Finding the biaxial strain in the (001) plane at which Ni6PtIrSi8 (Pm) reaches a chosen density

At what biaxial strain in the (001) plane does the density of Ni6PtIrSi8 (Pm) come to 8.065 g/cm³, within 0.020 g/cm³? Calculations with PBEsol in VASP will settle this. The calculations are limited to a fixed set of settings, namely -2.4, -1.2, 0, +1.2 and +2.4 %, and no values in between are available.

The first run, at 0 %, gives 7.968 g/cm³. The value so far is too low. Since stretching a crystal usually lowers its density, the next setting should lie on the side this indicates, and so we take -2.4 %, which gives 8.155 g/cm³. From a linear estimate based on the last two runs, the target should lie near -1.2 %. The run at -1.2 %, as close as the settings allow, gives 8.063 g/cm³. The value at -1.2 %, 8.063 g/cm³, meets the target of 8.065 g/cm³, so we stop after three runs.